To find which of 11 crystals of 5 elements has a band gap of 4.021 eV within 0.100 eV, calculations with HSE06 in VASP 6.6.1 were carried out candidate by candidate. The crystal structures had previously been relaxed with PBEsol.

The mean atomic mass of each candidate is already known and is listed below.

| candidate | structure | mean atomic mass (u) |
|---|---|---|
| Hf2Ti4SiGeO16 | I222 | 38 |
| Al2GaInSb2As2 | Fmm2 | 79 |
| KLiTaNbO6 | R3 | 42 |
| Mg2ZnHgTe3S | Pmm2 | 91 |
| MnIn2AgSeS3 | Cm | 71 |
| CsCaHfNbO6 | F-43m | 54 |
| SrHfTiSnO6 | Pmm2 | 53 |
| NaTiSnBiO6 | R3 | 49 |
| Zn6Be2TeSeS6 | Pm | 51 |
| Y3ScSi6N8O6 | Cm | 29 |
| LaScFeBiO6 | R3 | 54 |

Earlier results for crystals of 5 elements show that those with a higher mean atomic mass mostly have a smaller band gap. This relation was used to guide the choice of candidates.

A value of 0.968 eV was obtained for the first candidate, Al2GaInSb2As2.

A crystal with a lower mean atomic mass was needed after this low value, and Hf2Ti4SiGeO16, at 38 u, was calculated, giving 3.888 eV.

Too low a result led to the choice of a crystal with a lower mean atomic mass, namely Y3ScSi6N8O6 (29 u), which yielded 4.003 eV.

Since the result corresponds to the target of 4.021 eV, this crystal was taken as the one sought.